# Picking a crystal by its band gap from crystals of three elements

I look among 12 crystals of three elements for one with a band gap of 1.8 eV, within 0.2 eV. Each candidate is calculated separately with AM05 in ABINIT 10.8.3. All calculations start from structures relaxed with another method, PBEsol. The mean atomic mass is known for all candidates. The table below shows it.

| candidate | structure | mean atomic mass (u) |
|---|---|---|
| TaInS2 | P-6m2 | 90.0 |
| SrTiO3 | cubic perovskite | 36.7 |
| LuAlO3 | P3m1 | 50.0 |
| SrTiO3 | I4/mcm | 36.7 |
| GaInAs2 | R3m | 83.6 |
| SrHfO3 | Imma | 62.8 |
| TiNbN2 | P4/mmm | 42.2 |
| GaInN2 | R3m | 53.1 |
| Al3GaO6 | R3 | 24.7 |
| Na2BrF | R-3m | 36.2 |
| AlB2As3 | Imm2 | 45.6 |
| ZrTaC2 | R-3m | 74.0 |

Earlier results for crystals of three elements show that those with a higher mean atomic mass mostly have a smaller band gap. I use this to choose the next candidate.

1. Starting with GaInN2, I find 0.3 eV.
2. This is too low, so I take a crystal with a lower mean atomic mass next: Na2BrF, whose mean atomic mass is 36.2 u. It gives 3.2 eV.
3. By a straight line through the two latest results, the target should lie at a mean atomic mass near 44.4 u. The remaining crystal closest to this is AlB2As3 (45.6 u). Its result is 0.4 eV.
4. A straight line through the last two results puts the target at a mean atomic mass of about 40.9 u. Of the candidates left, TiNbN2 comes nearest (42.2 u), and it gives 0.0 eV.
5. The result for TiNbN2 moved away from the target, against the rule of thumb, so mean atomic mass is not all that counts. I continue the search. Since the value is too low, I move to SrTiO3 (cubic perovskite), whose mean atomic mass is lower at 36.7 u. The result is 1.9 eV.

With this result I have found the crystal I was looking for.